# Biaxial strain in the plane normal to [111] as a handle on the pressure of BaZrO3 (cubic perovskite)

Using PBE in the unnamed code, we vary the biaxial strain in the plane normal to [111] for BaZrO3 (cubic perovskite) until its pressure comes to -2.7 GPa, within 0.2 GPa. Keep in mind that runs can be done only at +0.5, +1, +1.5, +2 and +2.5 %.

The search begins with a run at +2 %, which gives -3.6 GPa. Because stretching a crystal lowers the pressure in it, a value that is too low calls for +1 % next. This run gives -1.9 GPa. From the last two runs, a linear estimate places the target at about +1.47 %. At +1.5 %, the nearest available setting, we obtain -2.8 GPa. The result lies within the tolerance, and the search is done after three runs.

The following table gives each of these runs in turn, from first to last.

```json
[
  {"strain (%)": 2, "pressure (GPa)": -3.6},
  {"strain (%)": 1, "pressure (GPa)": -1.9},
  {"strain (%)": 1.5, "pressure (GPa)": -2.8}
]
```